## Finding a set shear modulus among crystals that contain tin

Among 10 crystals that contain tin, which one has a shear modulus of 26.0 GPa, within 2.0 GPa? MACE-MPA-0 calculations in MACE are run for one candidate at a time.

The table below gives the mean nearest-neighbour distance of every candidate. These values come from earlier calculations.

| candidate | mean nearest-neighbour distance (Å) |
|---|---|
| YNbNi2Sn2 (R3m) | 2.5723 |
| NiCuAgSn (P2_1/m) | 2.6136 |
| Ge3Sn5C4 (P3m1) | 2.1651 |
| Zn2Cd2Ge3SnO12 (R3) | 1.9748 |
| SrSi2Sn2 (P-3m1) | 2.8201 |
| Mg2SiSnAs4 (C2) | 2.4886 |
| SiSn3C4 (Amm2) | 2.0435 |
| HfSi2SnO8 (P-1) | 1.8313 |
| LiAlPtSn (F-43m) | 2.7833 |
| In3AuSn (Cm) | 3.0763 |

For crystals that contain tin, earlier results indicate that the shear modulus is mostly lower where the mean nearest-neighbour distance is larger. The search uses this to decide which candidate to try.

Run 1 is LiAlPtSn. Its shear modulus comes out as 9.0 GPa. Too low. Next is a crystal with a smaller mean nearest-neighbour distance, NiCuAgSn at 2.6136 Å. Result: 26.9 GPa. This crystal meets the target. Done.